The aim is to find the share of Br replaced by Cl at which the formation energy of Cs2SnPbBr6 (Fm-3m) equals -1.64 eV/atom to within 0.01 eV/atom. Calculations were performed with r2SCAN in GPAW. Within this data set, the setting takes the values 0, 33.3, 66.7, 83.3 and 100 % only.

At 0 %, the first calculation yields -1.54 eV/atom.

A value that is too high at the very end of the range leaves only the settings on one side to be tried, and the search accordingly moved to 66.7 %, where the result was -1.64 eV/atom. This value lies within the tolerance of the target, and the search stops here.